### Identification of a crystal with a target shear modulus among crystals that contain lead

For a set of 16 crystals that contain lead, a candidate with a shear modulus of 13.29 GPa, within 2.00 GPa, was sought. The calculations were performed with UPET 0.3.1 and PET-OMat-S, one candidate at a time.

The following table lists the candidates together with their mean nearest-neighbour distance, taken from earlier calculations.

\begin{tabular}{lrr}
\hline
candidate & structure & mean nearest-neighbour distance (Å) \\
\hline
GePb3Se4 & P4/mmm & 2.964 \\
Pb8TeSe3S4 & Pm & 3.047 \\
Cs2SnPbI6 & Pmn2\_1 & 3.339 \\
Ti2MnPbO6 & R3 & 1.974 \\
Pb5TeS4 & R-3m & 3.039 \\
K2PbBi3 & R-3m & 3.564 \\
MgZnPb2Te4 & Cm & 2.826 \\
SrTiBePb2 & P4/nmm & 2.861 \\
Fe6Si3SnPb2 & P3m1 & 2.451 \\
AlPb2 & I4/mmm & 3.116 \\
GePbCl4 & R-3m & 2.881 \\
Pb2SeS & P4/mmm & 3.058 \\
KPb2Br5 & I4/mcm & 3.051 \\
Pb4SeS3 & Pm-3m & 3.032 \\
HgPb2Te2Se & I4/mmm & 2.845 \\
HgPdPb4 & I422 & 3.077 \\
\hline
\end{tabular}

Earlier results for crystals that contain lead show that those with a larger mean nearest-neighbour distance mostly have a lower shear modulus. This trend was used to guide the choice of candidates. Initially, HgPb2Te2Se was calculated, and its shear modulus was found to be 16.98 GPa. The value being above the target, the next candidate was GePb3Se4, which has a larger mean nearest-neighbour distance (2.964 Å). It gave 23.91 GPa. The result for GePb3Se4 moved away from the target, contrary to the rule of thumb, which indicates that the mean nearest-neighbour distance is not the only factor. The search was nevertheless continued. As the value was too high, Cs2SnPbI6 was taken next because of its larger mean nearest-neighbour distance of 3.339 Å. A value of 4.43 GPa was obtained. A straight line through the last two results put the target at a mean nearest-neighbour distance of about 3.168 Å. Of the candidates left, AlPb2 came nearest, at 3.116 Å, and gave 5.13 GPa. The value being below the target, the next candidate was Pb4SeS3, which has a smaller mean nearest-neighbour distance (3.032 Å). It gave 24.87 GPa. This result is too high, so a crystal with a larger mean nearest-neighbour distance was chosen next: HgPdPb4, whose mean nearest-neighbour distance is 3.077 Å. It gave 12.31 GPa. Since this result lies within the tolerance, the search was concluded with this crystal.